Finding the biaxial strain in the (100) plane at which HfSnO4 (Pmma) reaches a set minimum direct gap

This search finds the biaxial strain in the (100) plane that gives HfSnO4 (Pmma) a minimum direct gap of 3.94 eV, within 0.02 eV. Each run is an r2SCAN+D3(BJ)-ATM calculation in the unnamed plane-wave code. No setting other than -4.5, -3, -1.5 and 0 % can be run.

The first run, at 0 %, gives 3.71 eV.

Since the first run sat at the edge of the available settings and fell short of the target, the search can move in one direction only. -3 % comes next and yields 3.94 eV. This matches the target within the tolerance. The search ends here, after two runs.